Screening crystals of three elements for a target longitudinal speed of sound

This memo reports a search among 9 crystals of three elements for one with a longitudinal speed of sound of 8.49 km/s, to within 0.20 km/s. Candidates are calculated one after another with PET-MAD-S 1.6+D3(BJ) using UPET. Already available for all candidates is the mean atomic mass, shown below.

| candidate | structure | mean atomic mass (u) |
|---|---|---|
| Sc5In3N8 | Cmm2 | 42.6 |
| ZnCd2Te3 | C2 | 112.2 |
| HfTiS4 | I-4 | 59.1 |
| CaMoN2 | P6_3/mmc | 41.0 |
| YSc5N6 | P2/m | 33.1 |
| AlIn4Sb5 | R3m | 109.5 |
| YSc4N5 | I4/mmm | 33.9 |
| PbTiO3 | P4mm | 60.6 |
| Ga3In2As5 | C2 | 81.3 |

Earlier results for crystals of three elements show that those with a higher mean atomic mass mostly have a lower longitudinal speed of sound. This guides the choice of candidates.

The first candidate is Ga3In2As5, and its longitudinal speed of sound comes out as 4.42 km/s.

That is too low, so a crystal with a lower mean atomic mass is next: YSc4N5, with a mean atomic mass of 33.9 u. It gives 9.14 km/s.

A straight line through the last two results puts the target at a mean atomic mass of about 40.4 u. Of the remaining candidates, CaMoN2 comes nearest (41.0 u), and it gives 8.45 km/s.

The crystal meets the requirement, so no further candidates are checked. Total: three runs.